## Screening crystals that contain niobium for a set longitudinal speed of sound

Among 13 crystals that contain niobium, we are looking for one whose longitudinal speed of sound is 6.759 km/s, to within 0.100 km/s. Each candidate is calculated in turn with SevenNet-l3i5 in SevenNet 0.13.0.

Here is the mean atomic mass of each candidate, known before the search begins.

\begin{tabular}{lr}
\hline
candidate & mean atomic mass (u) \\
\hline
Hf3NbO8 (C222) & 63.0 \\
NbFeSb (half-Heusler) & 90.2 \\
TaNb2C3 (I4/mmm) & 67.1 \\
Sr2ZrNbO6 (P4/mmm) & 45.5 \\
TaNb3In2Ge4Sb2 (I4mm) & 101.9 \\
Ti3NbO8 (C222) & 30.4 \\
TaNb (Cmmm) & 136.9 \\
TaNb3Ge4Sb2As2 (I4mm) & 95.3 \\
Nb2GeC (P3m1) & 67.6 \\
BaSrNb2O6 (P4/mmm) & 50.7 \\
NbRuPb2O6 (P4/mmm) & 70.4 \\
Ba2SrZr2Nb2O12 (R-3m) & 48.6 \\
Sc2TaNbRu4 (P4/mmm) & 96.0 \\
\hline
\end{tabular}

We can use what earlier results tell us about crystals that contain niobium. In these, the ones with a higher mean atomic mass mostly have a lower longitudinal speed of sound, and this steers the search.

First up is Ba2SrZr2Nb2O12. Its longitudinal speed of sound is 7.222 km/s. The value lies above the target, so we turn to Hf3NbO8, whose mean atomic mass of 63.0 u is higher. It comes out at 5.493 km/s. Joining the last two results with a straight line points to a mean atomic mass of about 52.5 u. Among the remaining crystals, BaSrNb2O6 is closest with 50.7 u. It yields 6.659 km/s. With that, this crystal meets the target of 6.759 km/s, and no further candidates need checking.